We look for the strain along [001] under uniaxial stress that gives In2TeS (Pmn2_1) a maximum zone-centre phonon frequency without LO shift of 311.66 cm⁻¹, to within 0.80 cm⁻¹. Each run is an r2SCAN calculation in the unnamed code. We may pick from -1, 0, +1 and +2 %. No other setting can be run.

The search begins at 0 %, with a result of 306.30 cm⁻¹. Below target. To learn which way to move, a second run is made at +1 %. It gives 301.02 cm⁻¹.

By a straight line through the last two points, the target lies at about −1.0 %. The run at −1 %, the nearest setting, gives 311.49 cm⁻¹. It meets the tolerance. In total the search took three runs.